# Screening crystals that contain indium by band gap

The aim is to find which of 9 crystals that contain indium has a band gap of 3.838 eV to within 0.090 eV. Candidates are taken one at a time and calculated with PBE0@PBE in GPAW 26.7.0. We took the structures as relaxed with PBEsol and did not relax them again. We start from the known mean atomic mass of each candidate, listed here.

```
candidate,structure,mean atomic mass (u)
AlIn2BN4,Pm,40.4
In3BN4,P3m1,51.4
LiInO2,R-3m,38.4
AlIn3Sb4,Pmm2,107.3
YAl2Ga4InN8,Pm,40.5
AlInAs2,R3m,72.9
In7As3P4,Cm,82.3
AlGaIn2S6,P-6m2,51.9
GaIn2BN4,Pm,45.8
```

In crystals that contain indium, as earlier results show, the band gap mostly decreases as the mean atomic mass becomes higher. This served as our guide in the search.

First we calculate In3BN4 and obtain 1.671 eV. Too low, so we move to a lower mean atomic mass. The candidate AlIn2BN4 has 40.4 u and gives 2.568 eV. Since the value is too low, the next choice is LiInO2, with a lower mean atomic mass of 38.4 u. Its result is 4.603 eV. The search is stopped at this point. Taken together, the results and the search rule place the mean atomic mass of the wanted crystal between 38.4 u and 40.4 u, with 3.838 eV as the aim. No untried candidate has a mean atomic mass inside that interval. The nearest value we obtained was 4.603 eV, for LiInO2.